Searching films that contain nickel for a chosen maximum atomic spin moment

Candidates are calculated one after another until one has a maximum atomic spin moment of 3.65 μB, within 0.10 μB. The pool holds 13 films that contain nickel. The method is PBEsol in VASP 6.6.1. The density of states near the Fermi level of every candidate is known from earlier calculations. It is listed below.

```
candidate,crystal structure,film,DOS within 0.2 eV of the Fermi level (states/eV per atom)
Mn2CoNiP2(010),P2_1/m,3.4 Å,0.71
Ni5Pd(001),P2/m,12.2 Å,1.77
FeCoNiPt(110),Pmm2,4.2 Å,1.04
FeNiCu(11-20),P3m1,5.0 Å,0.91
CoNiPd2(110),Pmm2,8.5 Å,1.21
Mn2ZnNi(110),P4/mmm,6.1 Å,0.61
Al3CoNi(010),Imm2,5.5 Å,0.83
CoNiB(110),Fmmm,5.3 Å,1.05
Co2Ni2Pt(11-20),R3m,3.9 Å,1.44
Mn2Fe3Co4Ni6(100),–,"11 Å, Mn at the surface",1.04
Fe5Co2Ni3(110),P2/m,8.5 Å,0.98
Ni5Pt(100),C2/m,18.4 Å,1.67
NiPt3(001),C2/c,6.6 Å,1.79
```

This search draws on earlier results for films that contain nickel. In those, the maximum atomic spin moment was mostly smaller when the density of states near the Fermi level was higher. The next candidate is chosen accordingly. For Co2Ni2Pt(11-20), the first candidate, the maximum atomic spin moment is 1.95 μB. The value is too low. The search moves to a lower density of states near the Fermi level. For FeNiCu(11-20), with 0.91 states/eV per atom, the result is 2.87 μB. The target is higher. Hence Mn2ZnNi(110) is tried, whose density of states near the Fermi level is lower at 0.61 states/eV per atom. Its value is 3.64 μB. The crystal matches the target within the tolerance. No further candidates are needed.